# Picking a crystal by Young's modulus from crystals that contain sulfur

Target: a Young's modulus of 104 GPa (tolerance 3 GPa) among 11 crystals that contain sulfur. I run LDA in GPAW 26.7.0 on one candidate after another.

From earlier calculations I already have the formation energy of each candidate:

| candidate | structure | formation energy (eV/atom) |
|---|---|---|
| PbS | rock salt | -0.617 |
| BeGaAgS3 | P-1 | -0.652 |
| Al2Si2TeS | P2/m | -0.424 |
| LiAgS | Cmcm | -0.661 |
| BeHgS2 | P-4m2 | -0.667 |
| Y4As2S3 | P-6m2 | -1.742 |
| WS2 | P6_3/mmc | -1.046 |
| Hg2SeS | P-4m2 | -0.248 |
| SnS | rock salt | -0.531 |
| Y4PS3 | Pm-3m | -2.204 |
| ScRhS | half-Heusler | -1.171 |

In earlier results for crystals that contain sulfur, formation energies and Young's moduli mostly move in opposite directions, a higher formation energy with a lower Young's modulus. That guides which candidate I try.

For Y4PS3, the first candidate, the Young's modulus is 157 GPa. The result is too high. Next is ScRhS, with a formation energy of -1.171 eV/atom, which is higher. It gives 103 GPa. This is the crystal I was looking for, and the search ends after two runs.